# Finding a crystal with a chosen maximum zone-centre phonon frequency without LO shift among crystals of space group R3m

Using LDA in CP2K, we calculate the maximum zone-centre phonon frequency without LO shift of 14 crystals of space group R3m one after the other until one of them comes within 20.0 cm⁻¹ of 429.9 cm⁻¹. We start from the known mean atomic mass of each candidate, listed here.

| candidate | mean atomic mass (u) |
|---|---|
| ScGaGeTe4 | 99.67 |
| Si7Sn3 | 55.27 |
| Bi2Te2S | 141.04 |
| Al3GaBiAs3 | 73.05 |
| In2PBr | 85.13 |
| ScBiTe2S | 108.24 |
| In2SeS | 85.17 |
| KTiPCl | 38.35 |
| SnSb2Te2Se2 | 110.77 |
| InSbTe2S | 104.77 |
| InAlN2 | 42.45 |
| AlIn3Sb3P | 95.96 |
| InBAsP | 57.88 |
| Al2SbP | 51.67 |

In crystals of space group R3m, as earlier results show, the maximum zone-centre phonon frequency without LO shift mostly decreases as the mean atomic mass becomes higher. This served as our guide in the search. The first candidate is AlIn3Sb3P, and its maximum zone-centre phonon frequency without LO shift comes out as 356.0 cm⁻¹. Since the value is too low, the next choice is In2PBr, with a lower mean atomic mass of 85.13 u. Its result is 340.9 cm⁻¹. Against expectation, In2PBr took us further from the target. The mean atomic mass is clearly not the only factor, so we keep searching. To bring the value up, we take Al3GaBiAs3, which has a lower mean atomic mass (73.05 u). This gives 370.1 cm⁻¹. The next candidate is chosen with a straight line through the last two results, which meets the target at a mean atomic mass of about 48.31 u. This is closest to Al2SbP (51.67 u), which gives 420.2 cm⁻¹. This crystal is the one the search was after. Finding it took four runs in total.